**Searching crystals of space group Cm for a target formation energy**

The aim is to find, among 10 crystals of space group Cm, a crystal whose formation energy is -0.30 eV/atom within 0.06 eV/atom. Each candidate is calculated in turn with r2SCAN+D3(BJ) in the unnamed plane-wave code.

The table lists the volume per atom for each candidate, taken from earlier calculations.

```
candidate     volume per atom (Å³)
Sb4TeSe5                     28.12
ZrHf3Te4Se3S                 28.05
W2MoTe3Se3                   22.85
AlGa2InO6                    10.93
WMo3SeS7                     18.24
Al3GaGeSb2Te                 27.64
ZrHf2Se2S4                   23.49
BiSb2AsS6                    24.88
ReMo3Se2S6                   18.47
Ga2Se3S2                     23.50
```

Earlier results for crystals of space group Cm link volume per atom and formation energy: where the volume per atom is larger, the formation energy is mostly higher. This rule guides the search.

ZrHf2Se2S4 comes first. Its formation energy is -1.78 eV/atom.

That lies below the target. Choosing a larger volume per atom leads to ZrHf3Te4Se3S, at 28.05 Å³, which gives -1.30 eV/atom.

The result is too low. Next is Sb4TeSe5, whose volume per atom is larger at 28.12 Å³, and it gives -0.25 eV/atom.

This crystal meets the target within the tolerance, which ends the search.